At which biaxial strain in the (0001) plane does the density of Al3In2N5 (R3m) reach 4.951 g/cm³, within 0.010 g/cm³? Calculations with PBEsol in VASP answer this. Only the settings -1, 0, +1 and +2 % are available for calculation.

The search opens at 0 % with a result of 5.099 g/cm³. So far the result is too high, and physics points the way: stretching a crystal usually lowers its density. The search therefore tries +2 % and obtains 4.949 g/cm³. With 4.949 g/cm³ at +2 %, the search reaches its goal of 4.951 g/cm³ after two runs.